Problem: find the strain along [100] under uniaxial stress for which the calculated effective hole mass of HfTi3O8 (Immm) lies within 0.030 mₑ of 2.065 mₑ. Method: HSE06, in the unnamed plane-wave code. Only the following settings are available for runs: -0.8, 0, +0.8 and +1.6 %.

We begin at 0 % and obtain 2.249 mₑ. The first value lies above the target. To learn which way to move, we add a run at -0.8 %, giving 2.494 mₑ. A straight line through the last two runs reaches the target at about +0.60 %. The nearest available setting is +0.8 %, which gives 2.075 mₑ. We have reached the target of 2.065 mₑ within the tolerance, which ends the search.

Here is the full list of runs from this exercise, kept in the order of calculation.

| strain (%) | hole mass (mₑ) |
|---|---|
| 0 | 2.249 |
| -0.8 | 2.494 |
| 0.8 | 2.075 |